Goal: an effective electron mass of 0.70 mₑ (tolerance 0.01 mₑ) for HgCl (I4/mmm), by adjusting the biaxial strain in the (100) plane. Method: r2SCAN+D3(BJ) in GPAW 26.7.0. Only the settings -2, -1, 0, +1 and +2 % are open to me for calculations.

The first run, at 0 %, gave 0.61 mₑ. With the value too low and only one run done, I chose -1 % as a probe. It gave 0.56 mₑ. A straight line through the last two runs reaches the target at about +1.8 %. The nearest available setting is +2 %, which gave 0.81 mₑ. From a straight line through the last two runs I expected the target near +0.7 %. The run at +1 %, the nearest setting, gave 0.69 mₑ. The result lies within the tolerance of the target, so no further runs are needed.

All of the runs above are summarized in the following table, in chronological order.

\begin{tabular}{lr}
\hline
strain (\%) & electron mass (mₑ) \\
\hline
0 & 0.61 \\
-1 & 0.56 \\
2 & 0.81 \\
1 & 0.69 \\
\hline
\end{tabular}